# Finding the pressure that gives LaFeBi2O6 (R3) a target band gap

For LaFeBi2O6 (R3), the pressure giving a band gap of 1.85 eV within 0.01 eV is sought through r2SCAN calculations in VASP. Within this study, simulations are restricted to 0, 5, 10, 15 and 20 GPa.

At 0 GPa, the initial calculation yields 1.91 eV. Starting from the outermost setting produced a result that was too high. This leaves one side of the range, and 10 GPa is tried next, giving 1.82 eV. A straight line through the last two runs reaches the target near 6.7 GPa. The nearest available setting, 5 GPa, gives 1.85 eV. This lies within the tolerance of the target, so the search ends after three runs.